Which of 10 films that contain germanium has an ionisation energy of 6.7 eV, within 0.1 eV? The ionisation energy is calculated with LDA in GPAW, one candidate at a time. Geometries come from a prior relaxation with PBEsol.

The table lists the band gap for each candidate, taken from earlier calculations.

```
candidate            crystal structure                     film  band gap (eV)
Cd3Hg2Ge5N10(11-20)                  –   8 Å, Hg at the surface            0.3
K2GeF6(10-10)                    P-3m1                   19.5 Å            5.8
Ge3Sn(11-20)                      P3m1          6.2 Å, H-capped            1.7
Ge3N4(0001)                     P6_3/m                    7.7 Å            0.8
Ge2SnPb3Te6(110)                     –  10 Å, Ge at the surface            0.4
Ca2ZrGeB2P2(100)                     –   8 Å, Zr at the surface            0.3
Ge2N2O(010)                     Cmc2_1                    8.7 Å            1.8
GeSnO4(001)                     P2_1/c                    7.6 Å            0.8
GeSn(11-20)                       P3m1          4.3 Å, H-capped            1.5
GeTe(11-20)                        R3m                    8.3 Å            0.6
```

The choice rests on earlier results for films that contain germanium, in which a larger band gap mostly comes with a higher ionisation energy.

Calculated first, Ca2ZrGeB2P2(100) gives an ionisation energy of 3.4 eV. That is too low, so a crystal with a larger band gap comes next: K2GeF6(10-10), with 5.8 eV. It gives 7.7 eV. The result is too high. Next is Ge2N2O(010), whose band gap is smaller at 1.8 eV, and it gives 6.7 eV. This crystal meets the target within the tolerance, which ends the search.